Search over thickness of a film with (10-10) faces for a target mean nearest-neighbour distance in Nb2C (CdI2 type)

For Nb2C (CdI2 type), the goal is a mean nearest-neighbour distance of 2.1605 Å within 0.0020 Å, and the thickness of a film with (10-10) faces that gives it is sought through PBE calculations in Quantum ESPRESSO. The available settings were limited to 5.4, 10.9, 16.3 and 21.7 Å.

The search begins at 21.7 Å, with a result of 2.1778 Å. A value above the target came from the very first run, which used an extreme setting. Only the settings on the opposite side are left, and 10.9 Å is tried next, giving 2.1607 Å. That result lies close enough to 2.1605 Å, so no further run is needed.